**Biaxial strain in the (001) plane as a means of setting the band gap of Hf2TiGeO8 (Cm)**

We seek the biaxial strain in the (001) plane at which the band gap of Hf2TiGeO8 (Cm) equals 3.39 eV to within 0.01 eV. The calculations use r2SCAN as implemented in VASP. Runs are limited to -0.5, 0, +0.5 and +1 %, and no intermediate settings are available.

We begin at +0.5 %, which gives 3.43 eV. Because this is above the target and one run cannot show the trend, a second run at 0 % is needed. It yields 3.46 eV.

A straight line through the last two runs reaches the target at about +1.17 %. The nearest available setting is +1 %, which gives 3.39 eV. The result is within the tolerance of the target value, so no further runs are needed.